Suppose we want the mean nearest-neighbour distance of YSe (rock salt) to be 2.8392 Å, within 0.0020 Å. At which pressure does this happen? We find out through calculations with PW91, run in Quantum ESPRESSO. Only 0, 1, 2, 3 and 4 GPa are available as settings for the runs, and any answer must be chosen from among them.

To get started, we calculate at 1 GPa and obtain 2.8710 Å. Since the result so far is too high and since pressure usually brings the atoms closer together, the sensible next step is 2 GPa. Running it gives 2.8599 Å.

If we draw a straight line through the two most recent results, it meets the target near 3.9 GPa. We therefore run at 4 GPa, the closest available setting, and get 2.8394 Å. The result lies within the tolerance, which means the search is finished. Reaching 2.8392 Å took three runs.